Sought is the biaxial strain in the (0001) plane at which Al2AsP (P3m1) has a minimum direct gap of 1.4 eV, within 0.1 eV. Calculations with PBE in GPAW are used. Results can be obtained at 0, +1, +2 and +3 % and at no intermediate or additional settings.

A first run is made at 0 %, giving 1.8 eV. With the end of the range already tried and found too high, the remaining settings all lay on one side. Of these, +2 % was chosen next. It gave 1.6 eV.

Since the target has not yet been reached in this direction, +3 % is taken next, with the result 1.4 eV. Since the target is reached within the tolerance, the search is complete.